### Picking one of the crystals that contain titanium by its density

The task is to find which of 16 crystals that contain titanium has a density of 4.85 g/cm³, within 0.40 g/cm³. The density is calculated one candidate at a time with HSE06 in the unnamed code.

The mean atomic mass of every candidate was known beforehand. Here it is:

| candidate | structure | mean atomic mass (u) |
|---|---|---|
| Ti2Al5Ag | Amm2 | 42.3 |
| Ti7NbC4 | R3m | 39.7 |
| TiTa3Si2 | Fmm2 | 107.8 |
| Ti2W | Cmcm | 93.2 |
| TiAlPt2 | P4/mmm | 116.3 |
| ZrTiW2N2 | Amm2 | 89.1 |
| Ti3Al2W | P4/mmm | 63.6 |
| Ca2Ti2O5 | P4/mmm | 28.4 |
| Ti2Co3PtIr2 | C2/m | 106.5 |
| TiTa2NbN4 | Pmm2 | 69.8 |
| TiSn3O8 | C222 | 44.3 |
| Ti3GeN4O2 | P1 | 30.4 |
| ZrTiAg | P4/nmm | 82.3 |
| ZrTi5O6 | P-62m | 35.5 |
| BaTiO3 | R-3 | 46.6 |
| ZrTi3Ni4Ge4 | P-43m | 63.3 |

The choice is guided by earlier results for crystals that contain titanium: in those, a higher mean atomic mass mostly came with a higher density. Starting with ZrTi3Ni4Ge4, the calculated density is 6.93 g/cm³. The result is above the target. I therefore moved to a crystal with a lower mean atomic mass, namely TiSn3O8 (44.3 u), which gives 5.65 g/cm³. A linear estimate from the last two runs gives a mean atomic mass of roughly 32.4 u. The nearest crystal still available is Ti3GeN4O2 (30.4 u), with a result of 3.21 g/cm³. The last two results, joined by a straight line, reach the target at a mean atomic mass near 39.7 u. Ti7NbC4 is the nearest remaining candidate, at 39.7 u, and comes out at 4.96 g/cm³. This is close enough to the target of 4.85 g/cm³, so the search ends here, after four runs.